GaCuS2 (I-42d): biaxial strain in the (110) plane required for a given band gap

This search determined the biaxial strain in the (110) plane at which the band gap of GaCuS2 (I-42d) equalled 0.909 eV within 0.009 eV, using PBEsol in VASP. The runs were restricted to the following settings: -3.6, -2.4, -1.2 and 0 %.

Starting at 0 %, the calculation returned 0.842 eV. The first run, at an extreme setting, had fallen short of the target. With only one direction open, -1.2 % came next. Its result was 0.910 eV. This was within the tolerance, and the search ended.